## Search over thickness of a film with (110) faces for a target minimum direct gap in CdTe (zinc blende)

We asked at which thickness of a film with (110) faces the minimum direct gap of CdTe (zinc blende) reaches 2.32 eV, to within 0.01 eV, and answered this with HSE06 calculations in VASP. All structures were taken from an earlier relaxation with PBEsol. Runs could be performed only at 7, 9.3, 11.6 and 13.9 Å.

Starting at 11.6 Å, we obtain 2.14 eV.

This lies below the target. To learn in which direction the value changes, a second run was made at 13.9 Å, giving 2.07 eV.

The last step went in the wrong direction, so the next run is on the other side, at 9.3 Å. It gives 2.27 eV.

The last step helped but was not large enough. A run further on, at 7 Å, gives 2.33 eV.

This is within the tolerance, so the search is complete.